Target: density of states near the Fermi level of 0.997 states/eV per atom (tolerance 0.020 states/eV per atom). Candidates: 10 films with (010) faces that contain tungsten. Method: PBEsol, VASP, one candidate per run. The table lists the mean nearest-neighbour distance of every candidate, taken from earlier calculations.

| candidate | crystal structure | film | mean nearest-neighbour distance (Å) |
|---|---|---|---|
| TiWO4(010) | Cmmm | 6.9 Å | 1.92 |
| TiAl4W(010) | Amm2 | 7.6 Å | 2.67 |
| TaWSi2Ge2(010) | Amm2 | 7.0 Å | 2.58 |
| NbW(010) | Cmme | 6.8 Å | 2.73 |
| WP2(010) | Cmc2_1 | 22.3 Å | 2.27 |
| TaAgW3(010) | Cm | 4.6 Å | 2.63 |
| Ta2W3Mo(010) | Cmm2 | 9.1 Å | 2.70 |
| NbWSi4(010) | P2_1/m | 6.9 Å | 2.56 |
| VW2CN2(010) | Amm2 | 5.7 Å | 2.04 |
| TaWMo3(010) | Cm | 8.9 Å | 2.65 |

In earlier results for films with (010) faces that contain tungsten, mean nearest-neighbour distance and density of states near the Fermi level mostly rise together: a larger mean nearest-neighbour distance means a higher density of states near the Fermi level. This informs which candidate is tried. Candidate 1: TaWMo3(010), result 0.783 states/eV per atom. Since the value is below the target, NbW(010) is chosen for its larger mean nearest-neighbour distance (2.73 Å). Result: 1.002 states/eV per atom. This crystal is the one that was looked for.